Sm2TiAlO6 (P4/mmm) and the pressure needed for a target volume per atom

To find where the volume per atom of Sm2TiAlO6 (P4/mmm) comes to 11.178 Å³, within 0.010 Å³, we vary the pressure and calculate each setting with MACE-MPA-0 in MACE. Only the settings 0, 1.5, 3 and 4.5 GPa are available for calculation.

At 0 GPa, the calculation returns 11.266 Å³. The current value is too high. It is known that pressure lowers the volume per atom, so the search shifts to 1.5 GPa and finds 11.176 Å³. That meets the target of 11.178 Å³ within the tolerance, so no further runs are needed. Exactly 11.178 Å³ would come, by interpolation between the runs, at about 1.47 GPa.